**Si5Ge3 (Cmm2): setting the band gap by pressure**

This section looks for the pressure that brings the band gap of Si5Ge3 (Cmm2) to 0.39 eV within 0.01 eV. Each run is a PBE calculation in GPAW 26.7.0. The available settings are 0, 2, 4 and 6 GPa. Nothing in between can be computed.

At 0 GPa, our first calculation gives 0.43 eV.
The first run used the setting at one end of the range, and its result was already too high. That leaves only the settings on one side, so the next run uses 2 GPa, which gives 0.39 eV.
That is close enough to 0.39 eV, and the search ends after two runs.